Target: a lattice parameter a of 5.549 Å for GeSnC14 (P-4m2), within 0.005 Å. Setting varied: pressure. Method: PBE in the unnamed code. Keep in mind that the calculations are available at 0, 4, 8 and 16 GPa and at no other settings.

We start at 0 GPa. This gives 5.577 Å. At this point the result is too high. It is known that pressure usually shortens the lattice parameters. Following that, the next run uses 8 GPa, and the value there is 5.528 Å.

Drawing a straight line through the last two results, the target falls at about 4.6 GPa. The nearest setting we can use is 4 GPa. It gives 5.552 Å. That meets the target within the tolerance, which ends the search after three runs.